A prescribed lattice parameter c for ZrTi2MoN4 (R3m) and the pressure required to reach it

The following question is considered: at which pressure is a lattice parameter c of 30.0867 Å obtained for ZrTi2MoN4 (R3m), within 0.0070 Å? It is answered by calculations with PBE in VASP 6.6.1. The settings open to calculation are restricted to 0, 1.5, 3 and 4.5 GPa.

A first calculation is made at 0 GPa, giving 30.2264 Å. Because the current result is too high and pressure usually shortens the lattice parameters, the search proceeds to 3 GPa. The value found there is 30.1294 Å. A straight line through the last two runs reaches the target at about 4.3 GPa. The nearest available setting is 4.5 GPa, which gives 30.0824 Å. This value lies within the tolerance of the target, so the search is concluded after three runs.